I searched 14 crystals that contain phosphorus for a Young's modulus of 106 GPa, allowing 3 GPa either way, calculating one candidate at a time with PBEsol in the unnamed code. Each candidate's mean nearest-neighbour distance is known from earlier calculations and is given in the following table.

```
candidate     structure  mean nearest-neighbour distance (Å)
AlGaP2S8             C2                                2.088
AlGa4InAs2P4         Cm                                2.386
Ga2AsP             P3m1                                2.388
AlGaInP3           Imm2                                2.398
Ga5AsP3N            R3m                                2.242
Sr2Ti2P2OF2      I4/mmm                                2.326
Ba3Na3Bi2P          P-6                                3.237
In6As5P            P3m1                                2.612
Al4SbAs2P          P3m1                                2.455
In5Sb3P2            R3m                                2.656
LuPd4P2        P4_2/mnm                                2.452
Al6SbAs3P2         P3m1                                2.434
Al3In5As4P4          Cm                                2.473
In2AsP               Pm                                2.574
```

Earlier results show that, among crystals that contain phosphorus, a larger mean nearest-neighbour distance mostly goes with a lower Young's modulus. This guided which candidate I tried next.

1. For the first candidate, Ga2AsP, I obtained 119 GPa.
2. The value lies above the target, so I went on to In2AsP, whose mean nearest-neighbour distance is larger (2.574 Å). It gave 74 GPa.
3. A straight line through the last two results puts the target at a mean nearest-neighbour distance of about 2.442 Å. Of the candidates left, Al6SbAs3P2 comes nearest with 2.434 Å, and it gave 96 GPa.
4. Since the result was too low, the next candidate needed a smaller mean nearest-neighbour distance. I chose AlGaInP3, with 2.398 Å, and got 107 GPa.

The value is close enough to 106 GPa, so this crystal is the one I wanted, found after four runs.